This section searches 14 crystals that contain gallium for a Young's modulus of 229 GPa ± 7 GPa. Calculations use PET-OMat-S in UPET, one candidate at a time.

The table lists the formation energy of every candidate, taken from earlier calculations.

| candidate | formation energy (eV/atom) |
|---|---|
| Al2Ga2Bi3As (Fmm2) | -0.02 |
| AlGa2In2Sb5 (R3m) | -0.11 |
| Ga4Sb2PN (R3m) | 0.03 |
| Ga4In2Sb3As3 (P3m1) | -0.19 |
| GaAlP2 (P-4m2) | -0.52 |
| AlGaBN3 (P3m1) | -0.75 |
| VGaCo2 (Pm-3m) | -0.26 |
| Ta6GaPb (Pm-3) | 0.12 |
| CeGa2Co2 (I4/mmm) | -0.38 |
| Ga4InSb4As (R3m) | -0.13 |
| Ga4SbAs2P (Pm) | -0.27 |
| Al2GaIn2Sb5 (Imm2) | -0.12 |
| ZnGaCuS3 (Cm) | -0.64 |
| Al3Ga3As2P4 (Pmm2) | -0.48 |

The choice of the next candidate follows a trend seen in earlier results for crystals that contain gallium: a higher formation energy mostly comes with a lower Young's modulus.

For Al2GaIn2Sb5, the first candidate, the calculation gives 58 GPa.

Since the value is below the target, AlGaBN3 is chosen for its lower formation energy (-0.75 eV/atom). Result: 227 GPa.

The crystal sought has been found, after two runs.